This search uses LDA in CP2K to find out at which shear strain between [001] and [110] the maximum zone-centre phonon frequency without LO shift of C (diamond) comes to 1377 cm⁻¹, within 2 cm⁻¹. Runs can be done only at 0, +1.12, +2.25 and +3.38 %, and at no other settings.

We start at +2.25 %, which gives 1362 cm⁻¹. This is too low, and the right direction is not yet known. At +1.12 %, the second run gives 1347 cm⁻¹. A linear estimate from the last two runs points to about +3.4 %. The closest setting we can use is +3.38 %, and it gives 1377 cm⁻¹. Close enough to 1377 cm⁻¹, so no further runs are needed.